### The formation energy across crystals that contain magnesium: a search for one value

We search 15 crystals that contain magnesium for a formation energy of -0.5064 eV/atom, within 0.1000 eV/atom, calculating one candidate at a time with SevenNet-l3i5 in SevenNet 0.13.0.

Previous calculations supply the volume per atom for all candidates, which the table shows.

```
candidate          volume per atom (Å³)
Mg2C2S3O3 (C2)                     18.5
MgZnCl4 (Cmmm)                     22.3
MgP2O6 (C2/m)                      12.0
MgHgAsBr (P3m1)                    31.7
MgZnO2 (Pmm2)                      12.3
MgScCu2 (Heusler)                  16.1
MgZrRuSn (F-43m)                   19.2
MgHfO3 (Cm)                        11.0
Mg3HgF8 (C2/m)                     12.7
MgHgS2 (R3m)                       25.1
Lu2MgO4 (I4/mmm)                   11.7
MgIn3 (P4/mmm)                     25.6
Mg4NbInO8 (I-4)                    14.2
Mg2SiGeN4 (Pc)                     11.5
MgZn2Te3 (P3m1)                    31.2
```

The choice follows a trend seen in earlier results for crystals that contain magnesium. Those with a larger volume per atom mostly have a higher formation energy. For Lu2MgO4, our first candidate, the formation energy is -3.0696 eV/atom. We need a higher value, so we choose MgZn2Te3, with a larger volume per atom of 31.2 Å³. Its result is -0.6050 eV/atom. This crystal meets the requirement, and we end the search.